Finding the strain along [001] under uniaxial stress that gives ZrTiSi2 (Pmc2_1) the wanted volume per atom

At which strain along [001] under uniaxial stress does the volume per atom of ZrTiSi2 (Pmc2_1) reach 15.98 Å³, within 0.01 Å³? We answer this with calculations using PBEsol in VASP. Only the settings -0.5, 0, +0.5 and +1 % can be used for the runs, so we have to pick from this list.

We start at 0 % and get 16.02 Å³.

So far the value is too high. Here some physics helps: stretching a crystal usually gives it more volume. Following that, we try -0.5 % and get 15.98 Å³. This result is within the tolerance, and we are done after two runs.